**Finding the share of S replaced by Se at which ZnS (wurtzite) reaches a target static permittivity**

In this protocol the share of S replaced by Se is varied until the static permittivity of ZnS (wurtzite), calculated with PBEsol in the unnamed code, matches 9.48 within 0.05. Within the present set of calculations, the setting can take only the values 0, 16.7, 50 and 83.3 %, and values in between are not accessible.

Starting at 16.7 %, we obtain 9.06.

Because the value is too low and the direction of the change is not yet known, a second calculation is carried out at 50 %, giving 9.47.

The result therefore agrees with the target of 9.48 within the tolerance, and no further runs are needed.